### Finding the share of In replaced by Al that gives In2TeSe (single layer) a chosen mean nearest-neighbour distance

This section determines the share of In replaced by Al that brings the mean nearest-neighbour distance of In2TeSe (single layer) to 2.535 Å within 0.005 Å. The calculations use PET-MAD-S 1.6 in UPET. Our calculations admit no settings other than 0, 33.3, 66.7, 83.3 and 100 %.

The search opens with a run at 33.3 %. It yields 2.615 Å. This value is too high, and one run does not tell us which way to go, so we add a second run at 83.3 %. It gives 2.538 Å. With this value inside the tolerance, the search stops. It takes two runs in all.